### Search for a specified band gap in crystals that contain phosphorus

Which of 14 crystals that contain phosphorus has a band gap of 0.61 eV, within 0.07 eV? We answer this by calculating the band gap of one candidate after another with HSE06 in VASP 6.6.1. The calculations start from structures previously relaxed with PBE. The table below gives the known mean atomic mass for every candidate.

```
candidate,structure,mean atomic mass (u)
GaInAsP,Pmc2_1,72.61
Ga2SbP,P3m1,73.05
Y2PN,P4/mmm,55.70
CaAgP,P-62m,59.64
Zn2HgAsP,P4mm,87.45
AlP,R-3m,28.98
AlInAsP,Pm,61.92
NbP,WC type,61.94
Ga3InAsP3,P3m1,61.48
Li3LaSbP,P3m1,52.08
Ga6SbAs4P,R3,72.56
FeP2,Pnnm,39.26
AlIn4As2P3,R3m,72.90
Mg2PCl,P3m1,28.76
```

The choice of candidates follows a trend from earlier results for crystals that contain phosphorus: a higher mean atomic mass mostly comes with a smaller band gap.

GaInAsP is calculated first and gives a band gap of 1.13 eV. Since the result exceeds the target, the next candidate has a higher mean atomic mass. This is Zn2HgAsP (87.45 u), which gives 0.00 eV. A straight line through the two most recent results meets the target at a mean atomic mass near 79.44 u. The nearest remaining candidate, Ga2SbP with 73.05 u, gives 0.00 eV. Since the result falls short of the target, the next candidate has a lower mean atomic mass. This is AlIn4As2P3 (72.90 u), which gives 1.02 eV. The search ended without a match. The results so far and the rule that guided the search place the wanted crystal at a mean atomic mass between 72.90 u and 73.05 u, but none of the untried candidates falls in that range. The closest value came from AlIn4As2P3, at 1.02 eV.